Using VASP 6.6.1 and r2SCAN+D3(BJ), we sought the pressure at which the volume per atom of GaTe (P6_3/mmc) comes to 27.1 Å³, with a tolerance of 0.2 Å³. The possible settings are 0, 2, 4, 6 and 8 GPa, and no others.

The first run, at 2 GPa, gives 28.5 Å³.
4 GPa is run next, because the value is too high and pressure lowers the volume per atom. It gives 27.2 Å³.
The target, 27.1 Å³, is met within tolerance, and the search ends.